This entry documents a search for the pressure at which InBSbP (R3m) attains a mean nearest-neighbour distance of 2.186 Å (tolerance 0.002 Å), using r2SCAN in VASP 6.6.1. The search is restricted to the computed settings, namely 0, 1.5, 3 and 6 GPa.

The search begins at 0 GPa, where the result is 2.198 Å.
As pressure usually brings the atoms closer together, and the value obtained so far was too high, the search continued with 1.5 GPa. The result was 2.187 Å.
The search therefore ends, having required two runs in total.